# Tuning the strain normal to the plane of TaRuPb2O6 (P4/mmm) by biaxial strain in the (110) plane

The question is at which biaxial strain in the (110) plane the strain normal to the plane of TaRuPb2O6 (P4/mmm) reaches −0.9 %, within 0.2 %. Calculations with PBEsol in Quantum ESPRESSO 7.5 answer it. Only the settings -2, -1, +1 and +2 % are available for runs.

The search starts at +2 %. The value there is −2.0 %.

The result up to now is too low. The relevant fact is that a crystal that is stretched in a plane usually gets thinner across it. This points toward −1 %. At −1 % the value is 1.0 %.

Drawing a straight line through the last two results gives about +0.9 %. The closest setting available is +1 %. It yields −1.0 %.

This value counts as a match for the target of −0.9 %. The search ends here.